Which of 12 crystals of space group I-4m2 reaches a minimum optical phonon frequency of 47.5 cm⁻¹, within 4.0 cm⁻¹? We answer this with PBEsol in VASP, calculating one candidate at a time. Earlier calculations supply these values of the bulk modulus for the candidates:

| candidate | bulk modulus (GPa) |
|---|---|
| ZnCd2Te2Se | 47.7 |
| Al3AsP2 | 81.8 |
| Al2GaAs3 | 71.3 |
| MgScS2I | 52.8 |
| HfBN2Cl | 151.9 |
| Zn2CdSe2S | 64.5 |
| Cd3SeS2 | 58.5 |
| HfSi2SnO8 | 217.0 |
| TiSi2SnO8 | 221.4 |
| ZrHf2TiN4 | 282.5 |
| ZrSi2SnO8 | 208.9 |
| WMoB2 | 344.4 |

Among crystals of space group I-4m2, a higher bulk modulus mostly goes with a higher minimum optical phonon frequency, according to earlier results. The search uses this to pick candidates. We start with TiSi2SnO8, whose minimum optical phonon frequency comes out as 138.7 cm⁻¹. Too high, so we choose ZnCd2Te2Se, whose bulk modulus is lower at 47.7 GPa. Its result is 38.1 cm⁻¹. A linear estimate from the last two results places the target near a bulk modulus of 63.9 GPa. The closest remaining candidate is Zn2CdSe2S, at 64.5 GPa, which yields 49.5 cm⁻¹. This crystal reaches the target of 47.5 cm⁻¹ within the tolerance, and the search stops.